## Screening of crystals that contain zinc for a target mean nearest-neighbour distance

Calculations with SevenNet-l3i5 in SevenNet were performed for one candidate at a time, to identify which of 14 crystals that contain zinc has a mean nearest-neighbour distance of 2.4218 Å within 0.0300 Å. The mean atomic mass of each candidate, known beforehand, is listed below.

| candidate | mean atomic mass (u) |
|---|---|
| ZnCd2Te3 (I-4m2) | 112.2 |
| Zn6WO8 (Fm-3m) | 46.9 |
| Hf2ZnO5 (Cmcm) | 62.8 |
| MgZnTe2 (P-31m) | 86.2 |
| CdZnS2 (P-4m2) | 60.5 |
| Mg2ZnCuO4 (P4mm) | 30.2 |
| ScVZn2 (P4/mmm) | 56.7 |
| ZnCu2GeSe2S2 (Pmn2_1) | 60.9 |
| Zn2SiGeAs4 (Ama2) | 66.4 |
| Zn3CdO4 (Cm) | 46.6 |
| ZnAlCu12Bi2 (P-6m2) | 79.6 |
| Ca3ZnF8 (Cmmm) | 28.1 |
| Mg2Zn2CdO5 (R3m) | 37.2 |
| Li2ZnSi3 (P3m1) | 27.3 |

Among crystals that contain zinc, a higher mean atomic mass has mostly gone with a larger mean nearest-neighbour distance in earlier results, and the selection was made accordingly.

First, MgZnTe2 was calculated. The result is 2.9386 Å.

This is above the target, so a crystal with a lower mean atomic mass was chosen next: Zn3CdO4, whose mean atomic mass is 46.6 u. It gives 2.0294 Å.

From a straight line through the previous two results, the target corresponds to a mean atomic mass of about 63.7 u. Hf2ZnO5, at 62.8 u, is nearest among those left. Its result is 2.0233 Å.

The result for Hf2ZnO5 moved away from the target, contrary to the rule of thumb, so the mean atomic mass alone does not determine the outcome. The search was continued. Since the value falls short of the target, ZnAlCu12Bi2 was taken next because of its higher mean atomic mass of 79.6 u. The result is 2.5888 Å.

A straight line through the last two points reaches the target at a mean atomic mass of about 74.6 u. Among the candidates not yet calculated, Zn2SiGeAs4 (66.4 u) is closest and yields 2.4049 Å.

This crystal meets the criterion, and the search stops here.